This part looks for a crystal among 14 crystals that contain nitrogen whose phonon-limited resistivity at 300 K is 53 μΩ cm, with a tolerance of 2 μΩ cm. Candidates are calculated one after the other with PBEsol, using the unnamed plane-wave code.

From previous calculations, the Drude plasma energy is known for all of the candidates. These values are collected in the table.

| candidate | Drude plasma energy (eV) |
|---|---|
| Ti2CN (R3m) | 4.226 |
| TaNbVN3 (P-6) | 2.827 |
| TaMo2CN2 (P-6m2) | 4.330 |
| YHfN2 (R-3m) | 6.422 |
| ZrTaN (P4/nmm) | 5.260 |
| TiTaCN (P3m1) | 4.065 |
| Ti2Mo2CN (I-4m2) | 3.408 |
| Ti2SiN (R3m) | 4.791 |
| Ta2NbN3 (P-62m) | 3.204 |
| Ti3N2 (R-3m) | 2.497 |
| TiN (rock salt) | 7.915 |
| In3AsN2 (P3m1) | 2.312 |
| ZrTaCN (P3m1) | 4.120 |
| NbVCN (R3m) | 5.198 |

Among crystals that contain nitrogen, the phonon-limited resistivity at 300 K has mostly been found to decrease as the Drude plasma energy becomes higher in earlier results, so this helped decide which candidate to try next. Starting with ZrTaN, the phonon-limited resistivity at 300 K comes out as 20 μΩ cm. Since the result is below the target, a crystal with a lower Drude plasma energy is chosen next. This is TaNbVN3, whose Drude plasma energy is 2.827 eV, and it gives 22 μΩ cm. This is too low, so the next candidate has a lower Drude plasma energy: In3AsN2, with 2.312 eV. It gives 59 μΩ cm. The last two results give a straight line. The target lies at a Drude plasma energy of about 2.396 eV. Of the candidates left, Ti3N2 is closest (2.497 eV). It gives 52 μΩ cm. This matches the target of 53 μΩ cm within the tolerance, so the search among the crystals ends here.